Calculations with PET-OMat-S in UPET search 14 crystals that contain hafnium for a bulk modulus of 200 GPa, within 7 GPa. One candidate is calculated at a time. The table lists the candidates with their formation energy. The values come from earlier calculations.

```json
[
  {"candidate": "Hf2RuN3 (I4/mmm)", "formation energy (eV/atom)": -1.1424},
  {"candidate": "ScZr2HfN (Cmc2_1)", "formation energy (eV/atom)": -0.7322},
  {"candidate": "ZrHfV2H8 (R-3m)", "formation energy (eV/atom)": -0.3416},
  {"candidate": "Hf2TaSiC2 (P3m1)", "formation energy (eV/atom)": -0.8129},
  {"candidate": "Hf6TaSi7 (C2/m)", "formation energy (eV/atom)": -0.4895},
  {"candidate": "HfTa6NbSi8 (Amm2)", "formation energy (eV/atom)": -0.2997},
  {"candidate": "HfWMoC2 (R3m)", "formation energy (eV/atom)": -0.2694},
  {"candidate": "ZrHf3N4 (C2/m)", "formation energy (eV/atom)": -1.8155},
  {"candidate": "HfCrGa4 (Pmmm)", "formation energy (eV/atom)": -0.0437},
  {"candidate": "CaHfAg2Sn4 (P4/mmm)", "formation energy (eV/atom)": -0.2608},
  {"candidate": "CaHfMn4Si4 (C2/m)", "formation energy (eV/atom)": -0.5002},
  {"candidate": "ZrHf3Ti2N6 (C2/m)", "formation energy (eV/atom)": -1.7823},
  {"candidate": "HfSiGe (C2/c)", "formation energy (eV/atom)": -0.4470},
  {"candidate": "Hf2SiN3 (C2/m)", "formation energy (eV/atom)": -1.0484}
]
```

The search was guided by earlier results for crystals that contain hafnium. In these, the bulk modulus is mostly lower where the formation energy is higher. The search begins with Hf2SiN3, which gives 235 GPa. This is too high. A crystal with a higher formation energy is next. This is ScZr2HfN, with a formation energy of -0.7322 eV/atom. It gives 103 GPa. A straight line through the two latest results points to a formation energy near -0.9646 eV/atom. Hf2TaSiC2 has a formation energy of -0.8129 eV/atom, the closest among those left. The result is 200 GPa. This crystal is the one sought. The search needed three runs in total.